I went looking among 11 crystals that contain nickel for one with a maximum zone-centre phonon frequency without LO shift of 92.0 cm⁻¹ (tolerance 7.0 cm⁻¹), running SevenNet 0.13.0 with SevenNet-0 on one candidate after another. The mean atomic mass is already known for every candidate, and I list it below.

| candidate | mean atomic mass (u) |
|---|---|
| MgCoNi2C (P4/mmm) | 42.53 |
| NiRu2 (P-3m1) | 86.94 |
| Ni2AuSi (Heusler) | 85.61 |
| ZrNiSi2 (Pmn2_1) | 51.52 |
| Ti2Co5NiW2 (P4/mmm) | 81.68 |
| MnCoNi5Pt (Pmmm) | 75.30 |
| Al5Ni3CuRh (P4mm) | 47.74 |
| NiRuSi4 (R-3m) | 45.35 |
| MnNi6Pt (Fm-3m) | 75.27 |
| NiSn (CsCl type) | 88.70 |
| Al3CoNiRu (P4mm) | 49.94 |

I chose with one rule in mind: for crystals that contain nickel, earlier results show the mean atomic mass and the maximum zone-centre phonon frequency without LO shift mostly move in opposite directions, so a higher mean atomic mass points to a lower maximum zone-centre phonon frequency without LO shift. The first candidate was NiRu2. Its maximum zone-centre phonon frequency without LO shift is 256.9 cm⁻¹. Too high. Next I took NiSn, whose mean atomic mass is higher (88.70 u), and got 93.8 cm⁻¹. That makes this the crystal I was after, matching 92.0 cm⁻¹ closely enough.